The biaxial strain in the (0001) plane at which the in-plane stress of W3MoSe8 (P-6m2) attains -2.34 GPa, within 0.20 GPa, was located by means of PBE+D3(BJ) calculations in GPAW 26.7.0. Runs are available at -1, -0.5, +0.5 and +1 % and at no other settings.

The first calculation, at +0.5 %, gave 1.14 GPa.

The next setting, -1 %, was selected on physical grounds: the value so far was too high, and more stretching needs more tensile stress. This run gave -2.41 GPa. The result is within the tolerance, and no further runs were needed. In total the search took two runs.